Looking through crystals that contain titanium for a crystal with a given effective hole mass

Among 13 crystals that contain titanium, we look for an effective hole mass of 2.3 mₑ, give or take 0.1 mₑ. The candidates are calculated one after another using PBE in GPAW.

For each candidate, the band gap is known from earlier calculations and appears below.

| candidate | structure | band gap (eV) |
|---|---|---|
| HfTi2SnO8 | Imm2 | 1.82 |
| TiGeO4 | Pmmm | 1.30 |
| Ti2NiPtSn2 | R3m | 0.60 |
| HfTi2Ge3O9 | P4/mmm | 1.03 |
| HfTiSe4 | Pc | 0.30 |
| SrTi2SnO6 | P4mm | 1.17 |
| Ti2Pt2SiGe | R3m | 0.87 |
| TiSiO4 | P-42_1m | 1.62 |
| Ba2Ti2SO5 | Pmm2 | 1.32 |
| KTiTlF6 | P3m1 | 3.86 |
| Ti3Pt3SiGe2 | I-4m2 | 0.87 |
| ZrHfTi2O8 | Imm2 | 2.33 |
| TiPtGe | half-Heusler | 0.86 |

In earlier results for crystals that contain titanium, band gap and effective hole mass mostly rise together: a larger band gap tends to mean a larger effective hole mass.

Our first calculation is for Ti2NiPtSn2, and it gives an effective hole mass of 0.9 mₑ. The value falls short, so we look for a larger band gap. ZrHfTi2O8 has 2.33 eV and gives 2.3 mₑ. That matches the target of 2.3 mₑ, so this is the crystal we were looking for, found after two runs.